Tuning the volume per atom of ZnGeAsN (P3m1) by pressure

This study addressed the pressure required for a volume per atom of 16.02 Å³ in ZnGeAsN (P3m1), within 0.06 Å³. The volume per atom was calculated with PBE+D3 using GPAW 26.7.0. Only the settings 0, 2.5, 5 and 7.5 GPa were available for the calculations.

At 7.5 GPa, the initial run resulted in 15.62 Å³.

The next step followed from the fact that pressure lowers the volume per atom. Given that the value so far was too low, 5 GPa was evaluated and produced 15.98 Å³.

This value fell within the tolerance, so the search was concluded after two runs.